**Setting the band gap of AlInAsP (Pmm2) through the choice of biaxial strain in the (001) plane**

We look for the biaxial strain in the (001) plane that brings the band gap of AlInAsP (Pmm2) to 0.941 eV, to within 0.007 eV, with PBE calculations run in GPAW 26.7.0. No setting other than -3, -1.5, 0, +1.5 and +3 % can be run.

At 0 %, the first result is 0.908 eV. The value falls short of the target. To find the direction, a second run is made at +3 %. It gives 0.821 eV. A straight line through the last two results points to roughly -1.1 %. We take -1.5 %, the nearest setting available, and get 0.938 eV. The result is close enough to 0.941 eV, and the search ends here.